### Control of mean nearest-neighbour distance in Ga3Co (P4_2/mnm) by strain along [100] under uniaxial stress

We determine, with SevenNet-l3i5 calculations in SevenNet, the strain along [100] under uniaxial stress that brings the mean nearest-neighbour distance of Ga3Co (P4_2/mnm) to 2.3786 Å within 0.0007 Å. Calculations are available only at -2, -1, 0, +1 and +2 %.

A first calculation at 0 % gives 2.3764 Å. It is known that stretching a crystal usually moves its atoms apart. With the value so far too low, the search moves to +1 %, which yields 2.3787 Å. This meets the target of 2.3786 Å within the tolerance, and no further runs are needed. Interpolation between the runs places exactly 2.3786 Å at about +0.96 %.